## Screening crystals of four elements by minimum direct gap

I wanted to find, among 11 crystals of four elements, one with a minimum direct gap of 1.5 eV give or take 0.1 eV. Each candidate was calculated in turn with HSE06 in VASP. All geometries had been relaxed with PBE+D3(BJ) before I ran these calculations. For each candidate I already had the mean atomic mass, shown in this table.

```
candidate	structure	mean atomic mass (u)
CuHClF	R3m	29.75
ZrHfSe2S2	Cm	81.96
K2Al2Se3S	P3m1	50.14
NbBiSe2S2	Pm	87.32
MgZnH4O4	C2/m	15.77
ScSbTe2Se	Cm	100.18
GeSnSe2S2	Pm	68.90
In4TeSeS2	P3m1	91.25
Mo3SnSe3S5	P3m1	66.98
Cu2WSe2S2	Cmm2	76.14
MoGeAs2F4	Amm2	49.30
```

For crystals of four elements, earlier results show that those with a higher mean atomic mass mostly have a smaller minimum direct gap, so I used that to guide the choice.

I started with K2Al2Se3S, which gives 0.7 eV. That is too low. The next candidate has a lower mean atomic mass. It is CuHClF, at 29.75 u, and it gives 2.9 eV. Fitting a straight line to the last two results, the target should be at a mean atomic mass of roughly 42.73 u. The closest remaining candidate is MoGeAs2F4 (49.30 u), which gives 1.6 eV. That matches 1.5 eV, so this is the crystal I was after, found in three runs.